## Setting the formation energy of Mo4Te5S3 (Pm) by varying the share of Te replaced by Se

The question is this. At which share of Te replaced by Se does the formation energy of Mo4Te5S3 (Pm) reach −0.5508 eV/atom, within 0.0200 eV/atom? Calculations with rev-vdW-DF2 in Quantum ESPRESSO will answer it. Calculations are available only at the following settings: 0, 20, 60, 80 and 100 %.

The search starts at 0 %, which gives −0.4972 eV/atom. The value from the first run is too high. That run used the outermost setting, so nothing lies further in that direction. We therefore turn to 20 %, and obtain −0.5490 eV/atom. This is within the tolerance. No further run is needed.